Sought: the share of Si replaced by Pb that brings the volume per atom of Si3Sn (P3m1) to 27.622 Å³, within 0.700 Å³. Each run uses LDA in GPAW. The choice is limited to 0, 33.3, 66.7 and 100 %, since calculations are possible at these settings and at no others.

Starting at 0 %, the result is 22.779 Å³. The opening run, at the extreme setting, gave a value below the target. That leaves settings on a single side, and 33.3 % came next, with a result of 27.311 Å³. Since the result is within the tolerance, the search ends.